This section seeks, among 12 crystals that contain potassium, a crystal whose transverse speed of sound equals 1.769 km/s to within 0.080 km/s, with each candidate calculated in turn using PBEsol as implemented in Quantum ESPRESSO 7.5. The volume per atom of each candidate, known from earlier calculations, is listed in the following table.

```
candidate     structure  volume per atom (Å³)
K2ICl            P4/mmm                 37.21
KBr           CsCl type                 30.13
CsKB6H6           F-43m                 13.57
K4H3F             Pm-3m                 20.50
KLaHf2O6         P4/mmm                 13.55
CsK3H4            Pm-3m                 24.52
KNaCl2           P4/mmm                 26.64
KNaTaNbO6          Pmmm                 12.41
K4Cl3F            Pm-3m                 27.97
K2Te       antifluorite                 43.69
K4ClF3            Pm-3m                 22.33
KNa3Br4           Pm-3m                 28.68
```

Among crystals that contain potassium, a larger volume per atom has mostly gone together with a lower transverse speed of sound in earlier results, which provides a guide for the search.

The first candidate is K4Cl3F, and its transverse speed of sound is calculated to be 2.307 km/s. With the value too high, the next choice is K2ICl, which has a larger volume per atom of 37.21 Å³ and gives 1.672 km/s. Since this is too low, a crystal with a smaller volume per atom is taken next: KBr, with a volume per atom of 30.13 Å³, which gives 1.753 km/s. This is accordingly the crystal that the search set out to find.